### Share of As replaced by P as a route to a target density in BAs (wurtzite)

At what share of As replaced by P does the density of BAs (wurtzite) reach 3.54 g/cm³ within 0.10 g/cm³? Runs with optB86b-vdW in VASP 6.6.1 settle this. Calculations are available only at 0, 25, 50, 75 and 100 %, so the answer must be chosen from these settings.

At 50 %, the starting point, the result is 4.15 g/cm³. With the value above the target and no slope available from one run, a second run is made at 100 %, giving 2.96 g/cm³. A straight line through the two latest results gives about 76 % for the target. The nearest available setting, 75 %, yields 3.58 g/cm³. This meets the target of 3.54 g/cm³ within the tolerance, and no further runs are needed.

The table below lists all runs described above, in the order in which they were performed.

| share replaced (%) | density (g/cm³) |
|---|---|
| 50 | 4.15 |
| 100 | 2.96 |
| 75 | 3.58 |